For GaS (single layer), the biaxial strain in its plane is sought at which the ionisation energy comes to 6.441 eV, with a tolerance of 0.010 eV. The runs are r2SCAN calculations performed in GPAW 26.7.0. Only the settings 0, +1.2, +2.4 and +4.8 % are accessible to the calculations.

A first calculation at +2.4 % gives 6.374 eV.

The first result lies below the target, but the direction in which to proceed cannot be inferred from one run. At +1.2 %, the value is 6.435 eV. This value meets the target of 6.441 eV within the tolerance, and no further run is needed.